## Which of the crystals of space group P3m1 has the minimum optical phonon frequency we want

The goal is to find, among 10 crystals of space group P3m1, one with a minimum optical phonon frequency of 106.5 cm⁻¹ to within 4.0 cm⁻¹. We compute the minimum optical phonon frequency candidate by candidate, using PET-OMat-S in UPET 0.3.1. The table below lists the bulk modulus of each candidate, known from earlier calculations.

| candidate | bulk modulus (GPa) |
|---|---|
| TaVC2 | 197.08 |
| Co3IrRu3 | 241.96 |
| ZrCr2MoN4 | 231.22 |
| TiTaMo | 173.11 |
| Al5GaAs3N3 | 92.53 |
| Ga2Cu3Ag | 97.51 |
| Mn3CuAg2 | 84.14 |
| Si5Ge2Sn5 | 49.62 |
| InCoAgPd | 102.50 |
| Al3CoNiAg | 133.15 |

Earlier results for crystals of space group P3m1 show that those with a higher bulk modulus mostly have a higher minimum optical phonon frequency, so we use that to choose.

The search opens with InCoAgPd, with a minimum optical phonon frequency of 65.7 cm⁻¹. Below the target. Next is TiTaMo, whose bulk modulus is higher at 173.11 GPa, giving 159.9 cm⁻¹. From a straight line through the last two results, we'd want a bulk modulus around 133.08 GPa. That points to Al3CoNiAg (133.15 GPa), with a result of 107.8 cm⁻¹. Here we have it: this crystal is the one we wanted.